## Setting the maximum zone-centre vibration frequency of Si3SnO8 (C2) by adjusting the share of Si replaced by Ge

Here the goal is a maximum zone-centre vibration frequency of 941.54 cm⁻¹ for Si3SnO8 (C2), within 10.00 cm⁻¹, and the setting to vary is share of Si replaced by Ge. All runs use r2SCAN in the unnamed code. As for the grid, it covers 0, 33.3, 66.7 and 100 % and nothing in between, since no other settings could be run.

Starting at 0 %, the result is 1177.33 cm⁻¹. With the first run at the end of the range already too high, the search could only move one way. Running 66.7 % gave 1059.84 cm⁻¹. That moved the right way but not far enough, so the next run is at 100 %, further on. It gives 938.52 cm⁻¹. Close enough: the result is within tolerance, and three runs were needed in total. By interpolation between the runs, the setting for exactly 941.54 cm⁻¹ is near 99.2 %.